Which of 11 crystals that contain hafnium has a formation energy of −2.485 eV/atom within 0.090 eV/atom? Candidates are calculated one at a time with PBEsol in Quantum ESPRESSO 7.5.

Each candidate's mean atomic mass is available in advance, as listed:

```
candidate   structure  mean atomic mass (u)
Zr2Hf3B4N         R3m                 77.52
ZrHfSiGe         Pmm2                 92.61
HfSiGeO6           P1                 41.69
Hf3IrSi4           Pm                105.00
HfSiGeSnO8         P2                 43.83
Zr2HfTiS8         R3m                 55.44
HfMoN2           C2/m                 75.61
Ba2HfTiO6        P4mm                 59.70
HfAlPd2        P4/mmm                104.58
Hf4WSi5          R-3m                103.82
Hf3W3Si2C4       P3m1                 99.27
```

The choice of candidate follows a trend seen in earlier results for crystals that contain hafnium. There, a higher mean atomic mass mostly comes with a higher formation energy.

1. The first candidate is HfAlPd2, with a formation energy of −0.787 eV/atom.
2. The last value is too high. Moving to a lower mean atomic mass, the next candidate is Zr2HfTiS8, with 55.44 u. It gives −1.297 eV/atom.
3. Since the value exceeds the target, HfSiGeO6 is chosen next for its lower mean atomic mass of 41.69 u. Result: −2.621 eV/atom.
4. From a straight line through the two latest results, the target corresponds to a mean atomic mass of about 43.10 u. The next candidate is HfSiGeSnO8, at 43.83 u, with a result of −2.435 eV/atom.

This crystal is the one sought. The search is complete.